## Among crystals that contain carbon, a crystal with the wanted minimum direct gap

This search covers 10 crystals that contain carbon and looks for a minimum direct gap of 0.9 eV within 0.1 eV, using AM05 as implemented in VASP 6.6.1 for one candidate after another. Earlier calculations give the mean nearest-neighbour distance for each candidate, as listed below.

| candidate | mean nearest-neighbour distance (Å) |
|---|---|
| TaRuCN (R3m) | 2.059 |
| CaCN2 (R-3m) | 1.540 |
| SiC4 (R-3m) | 1.604 |
| HfSnC2 (P-4m2) | 2.169 |
| TiSiC2 (R3m) | 1.927 |
| TiC (zinc blende) | 2.028 |
| CaC2 (I4/mmm) | 1.691 |
| Rb2PtC2 (P-3m1) | 2.173 |
| SnC (P6_3mc) | 2.183 |
| Be2C (antifluorite) | 1.868 |

Among crystals that contain carbon, a larger mean nearest-neighbour distance mostly goes with a smaller minimum direct gap, according to earlier results. This tells us where to look first.

For CaCN2, the first candidate, the minimum direct gap is 4.4 eV. To bring the value down we choose a larger mean nearest-neighbour distance: HfSnC2 has 2.169 Å and gives 0.9 eV. Target reached: HfSnC2 comes out at 0.9 eV, close enough to 0.9 eV.